The task: find, among 12 crystals of space group R3m, a crystal whose maximum zone-centre phonon frequency without LO shift equals 576.9 cm⁻¹ to within 20.0 cm⁻¹. SevenNet-0 calculations in SevenNet handle one candidate at a time.

For each candidate, the table gives the bulk modulus known from earlier calculations.

| candidate | bulk modulus (GPa) |
|---|---|
| TaNbSiC | 203.45 |
| Ga5SbAs4 | 51.58 |
| TiNb3CN3 | 284.04 |
| GaIn3Sb2P2 | 42.14 |
| AlAuTe2 | 44.70 |
| V2GeC | 184.98 |
| Zn2In2CdO6 | 126.95 |
| TiMo2Si2C5 | 219.61 |
| Cd5Te4Se | 35.33 |
| SiGe9 | 49.24 |
| Hf3TiC3N | 254.85 |
| Ti2CoRuSb2 | 122.03 |

Earlier results for crystals of space group R3m show that those with a higher bulk modulus mostly have a higher maximum zone-centre phonon frequency without LO shift. We use this to guide the choice.

1. First we compute SiGe9 and find a maximum zone-centre phonon frequency without LO shift of 315.5 cm⁻¹.
2. We need a higher bulk modulus and take V2GeC, with 184.98 GPa. It returns 512.4 cm⁻¹.
3. Fitting a straight line to the last two results places the target at a bulk modulus of about 229.45 GPa. TiMo2Si2C5, at 219.61 GPa, is the closest of those left, and its result is 802.7 cm⁻¹.
4. A straight line through the last two results places the target at a bulk modulus of about 192.67 GPa. Among the remaining candidates, TaNbSiC comes nearest, with 203.45 GPa, and gives 570.5 cm⁻¹.

That matches the target 576.9 cm⁻¹ within the tolerance, and the search stops at this crystal after four runs.